Among 12 crystals of three elements, one with an electronic permittivity of 6.395 is wanted. Results within 0.200 count as a match. The electronic permittivity comes from PBE calculations in Quantum ESPRESSO, done for one candidate after another. Earlier calculations give the band gap for every candidate. We collect them in the following table.

```
candidate,structure,band gap (eV)
B2TeS2,I4_1md,1.78
Ge2SiN4,I-42d,2.37
CsHgF3,cubic perovskite,0.56
Cs2PbF6,Fm-3m,3.81
MgHgF4,Cmmm,2.04
RbNa3H4,Pm-3m,2.55
ZnGa2Se4,I-4,1.39
MgCdTe2,P-4m2,1.37
CaCdF4,P4/mmm,4.04
YAlN2,P-4m2,0.83
Al3As2P,Imm2,1.47
Na3IO,Pm-3m,2.01
```

The choice of candidate follows earlier results. For crystals of three elements, the electronic permittivity mostly falls as the band gap rises.

The first candidate is Cs2PbF6. Its electronic permittivity comes out as 2.125. Since the value is too low, the search moves to a smaller band gap. The next candidate is Na3IO, with 2.01 eV. It gives 3.675. The result falls short of the target. The next crystal needs a smaller band gap. YAlN2 fits this with 0.83 eV. Its result is 6.341. The target of 6.395 is met within the tolerance. The search over crystals took three runs.